Among 11 crystals that contain aluminium, is there one whose effective hole mass comes to 0.219 mₑ, within 0.010 mₑ? The effective hole mass of each candidate is worked out in turn, using r2SCAN in VASP 6.6.1. Before any of these values were calculated, the structures were relaxed using PBEsol. Earlier calculations already give the minimum direct gap of each candidate, as the table below shows.

| candidate | minimum direct gap (eV) |
|---|---|
| AlCuTeS (I2_12_12_1) | 1.14 |
| YSc2Al3N6 (C2/m) | 2.27 |
| Al3P2N (P3m1) | 0.50 |
| Al2SbAs (P-4m2) | 1.07 |
| Al3GaSb3P (Cm) | 0.80 |
| Al3Ga2BN6 (Cm) | 3.58 |
| Al2GaAsP2 (I-4m2) | 2.05 |
| Al5InP6 (P3m1) | 2.16 |
| YAl2GaN4 (P2/m) | 1.91 |
| AlGa2Sb2As (P3m1) | 0.64 |
| Al3As2P (I-4m2) | 2.18 |

The choice is guided by what earlier results show for crystals that contain aluminium: those with a larger minimum direct gap mostly also have a larger effective hole mass.

First up is AlGa2Sb2As: its effective hole mass comes out at 0.122 mₑ. The result falls short, pointing to a crystal with a larger minimum direct gap. We take AlCuTeS, at 1.14 eV, and obtain 0.393 mₑ. Joining the last two results with a straight line gives a minimum direct gap of about 0.82 eV for the target, and among the remaining crystals Al3GaSb3P (0.80 eV) lies nearest. Its result is 0.197 mₑ. From the last two results, the linear estimate is a minimum direct gap of about 0.84 eV. Al2SbAs comes nearest among those not yet tried, with 1.07 eV, and gives 0.222 mₑ. That settles it: this is the crystal that meets the target of 0.219 mₑ.